Which of 8 crystals of space group P3m1 has a basal-plane lattice thermal conductivity at 300 K of 37.6 W/(m K), within 2.0 W/(m K)? The basal-plane lattice thermal conductivity at 300 K is calculated for one candidate at a time with PBEsol in the unnamed code. Below, the mean atomic mass is listed for each candidate. These values are already known.

```
candidate  mean atomic mass (u)
GaIn5P6                      69
GaIn5N6                      61
GaIn3N4                      59
SiGe2Pb3                    132
GaIn5As6                     91
GaIn5Sb6                    115
GaIn3As4                     89
SiGe2Sn3                     88
```

Within crystals of space group P3m1, earlier results link a higher mean atomic mass to a lower basal-plane lattice thermal conductivity at 300 K in most cases. This points the search to the next candidate.

For SiGe2Sn3, calculated first, the result is 30.1 W/(m K).

The result is below the target. We turn to GaIn5P6, whose mean atomic mass is lower at 69 u, and obtain 37.4 W/(m K).

The search stops here, since this crystal meets the requirement. It took two runs.